### Tuning the volume per atom of BaS (NiAs type) through the strain along [1-100] under uniaxial stress

The aim is to find the strain along [1-100] under uniaxial stress at which BaS (NiAs type) has a volume per atom of 33.031 Å³, to within 0.020 Å³. Each run uses PBE+D3 in GPAW. The accessible settings are limited to 0, +0.8, +1.6 and +2.4 %.

A first calculation at 0 % yields 32.922 Å³. So far the result is too low. It is known that stretching a crystal usually gives it more volume. The search therefore moves to +0.8 %, which gives 33.040 Å³. The target was 33.031 Å³. This result is within the tolerance, so no further run is needed.